**Tuning the volume per atom of GaIn2Sb3 (Cc) by share of In replaced by Al**

For GaIn2Sb3 (Cc), the share of In replaced by Al is sought at which the volume per atom equals 34.63 Å³ within a tolerance of 0.20 Å³. The volume per atom is calculated with PBE using CP2K. Calculations are available only at 0, 25, 75 and 100 %.

The search begins at 75 %, where the result is 31.25 Å³. Since the result falls short of the target and the direction of the dependence is not yet known, a further run follows at 0 %. The result there is 34.52 Å³. The value is thus close enough to the target of 34.63 Å³, and the search concludes.